GaInSb2 (P3m1): choosing the share of In replaced by Al to reach a target volume per atom

We want to find the share of In replaced by Al at which GaInSb2 (P3m1) has a volume per atom of 31.53 Å³, give or take 0.10 Å³. The runs use PBEsol in the unnamed code. Only the settings 0, 33.3, 66.7 and 100 % can be computed, and the search is restricted to these values.

The first run, at 66.7 %, gives 29.69 Å³.

Too low so far. We need a second point to see the trend, and a run at 0 % gives 31.55 Å³.

This meets the target of 31.53 Å³ within the tolerance, so no further runs are needed.